## Picking one of the crystals of space group I4_1/amd by its maximum atomic spin moment

Among 12 crystals of space group I4_1/amd, we look for a maximum atomic spin moment of 4.7 μB. Anything within 0.2 μB will do. The maximum atomic spin moment comes from PBE+U calculations in VASP, done for one candidate after another.

Before we start, here is the volume per atom of each candidate, taken from earlier calculations.

```
candidate  volume per atom (Å³)
Mn2Re2O7                  12.10
Fe2Sb2O7                  12.17
EuCo9Si2                  12.45
GdVO4                     14.30
V2CoO4                    11.19
ZnCr2O4                   10.86
EuCo9Ge2                  13.01
EuAg2O2                   17.28
Fe2Cu2O3                  13.40
EuCo9Sn2                  14.40
CdNi2O4                   11.47
GdMgGe2                   21.80
```

Among crystals of space group I4_1/amd, a larger volume per atom mostly goes with a larger maximum atomic spin moment. This guides our choice.

We start with CdNi2O4. The result is 1.3 μB. To bring the value up, the next candidate has a larger volume per atom: EuAg2O2 (17.28 Å³). The result is 6.7 μB. Draw a straight line through the last two results. It puts the target at a volume per atom of about 15.13 Å³. Of the candidates left, EuCo9Sn2 comes nearest, at 14.40 Å³. It gives 6.7 μB. Since the value exceeds the target, the next candidate should have a smaller volume per atom. This is Mn2Re2O7, at 12.10 Å³, which yields 4.6 μB. So this is the crystal that matches the target of 4.7 μB. The search ends.